At which strain along [100] under uniaxial stress does the uniaxial stress of TaVC2 (I4_1/amd) reach 6.4 GPa, within 1.0 GPa? This is answered by calculations with PBEsol in VASP 6.6.1. Runs can be carried out at -2, -1, +1 and +2 %, and at no other setting.

Starting at −1 %, the calculation gives −7.4 GPa.

So far the value is too low. It is known that more stretching needs more tensile stress. The search therefore moves to +1 %, with the result 6.5 GPa.

Since this value is within the tolerance, no further run is needed. In total, the search took two runs.

Linear interpolation between the runs places the exact value 6.4 GPa at roughly +0.99 %.